Of 8 sheets that contain sulfur, one is sought whose interlayer binding energy comes to 0.084 J/m², within 0.005 J/m². Each candidate is calculated in turn with LDA in VASP.

From earlier calculations, the candidates have the following values of layer spacing:

| candidate | form | layer spacing (Å) |
|---|---|---|
| MoTeS | parallel, S over a hollow | 6.528 |
| SnS2 | turned 180°, S over S | 6.604 |
| WSeS | parallel, S over Se | 6.967 |
| GaInS2 | turned 180°, S over a hollow | 7.745 |
| WS2 | parallel, S over W | 6.069 |
| ZrS2 | parallel, S over S | 6.199 |
| NbSeS | turned 180°, Se over S | 6.561 |
| ZrSeS | parallel, Se over Se | 5.818 |

Among sheets that contain sulfur, a larger layer spacing has mostly gone with a lower interlayer binding energy in earlier results, and the search uses this as a guide. Starting with NbSeS, the result is 0.153 J/m². Since the value lies above the target, WSeS is chosen next for its larger layer spacing of 6.967 Å. It yields 0.081 J/m². Its result meets the target of 0.084 J/m² within the tolerance, and the search among the crystals ends.